I wanted to find, among 14 films that contain titanium, one with a density of states near the Fermi level of 1.306 states/eV per atom give or take 0.030 states/eV per atom. Each candidate was calculated in turn with PBE in the unnamed plane-wave code. The table below lists the mean nearest-neighbour distance of every candidate, as known from earlier calculations.

```
candidate         crystal structure                     film  mean nearest-neighbour distance (Å)
Ti2SeS(100)                    Imm2                   10.0 Å                                 2.49
Ti2Fe3Co5(110)                    –  10 Å, Ti at the surface                                 2.43
TiSi(100)                      Pnma                   13.1 Å                                 2.47
TiW2(100)                      C2/m                   11.8 Å                                 2.67
Ti8Co2O5(10-11)                   –  11 Å, Co at the surface                                 2.06
TiAgGe(10-10)                     –  12 Å, Ag at the surface                                 2.61
TiNb3C2N2(11-20)              P-6m2                    4.6 Å                                 2.02
TiNbAlC(11-20)               P6_3mc                    7.7 Å                                 2.26
Ti3Ni2Mo5(010)                    –  12 Å, Ni at the surface                                 2.56
Ti5Nb(010)                       Cm                    5.7 Å                                 2.70
Ti2AlN(11-20)              P6_3/mmc                    6.0 Å                                 2.18
HfTiCN(11-20)                   R3m                    7.9 Å                                 2.10
Ti2SiGe(110)                   P2/m                    9.1 Å                                 2.59
Ti2AlSi(010)                      –   7 Å, Al at the surface                                 2.53
```

Earlier results for films that contain titanium suggest that the density of states near the Fermi level is mostly higher when the mean nearest-neighbour distance is larger. That guided my choice.

The first run, on TiNbAlC(11-20), gives 0.634 states/eV per atom. To bring the value up, Ti5Nb(010) is chosen for its larger mean nearest-neighbour distance (2.70 Å). Result: 1.649 states/eV per atom. Linearly, the last two results point to a mean nearest-neighbour distance of about 2.55 Å. The nearest remaining crystal is Ti3Ni2Mo5(010) with 2.56 Å. It comes out at 1.289 states/eV per atom. This crystal is the one I was searching for.